Search for the biaxial strain in the (001) plane that gives Li4NbO4 (I4/m) the wanted density

The aim is to find the biaxial strain in the (001) plane at which Li4NbO4 (I4/m) has a density of 3.228 g/cm³ (within 0.006 g/cm³), using PBEsol calculations carried out with VASP. Only the settings 0, +1, +2 and +3 % were accessible in the calculations.

At +2 %, the initial value is 3.155 g/cm³. So far the result is too low, and stretching a crystal usually lowers its density. The search therefore moves to 0 %, where the value is 3.231 g/cm³. This lies within the tolerance, so the search ends here.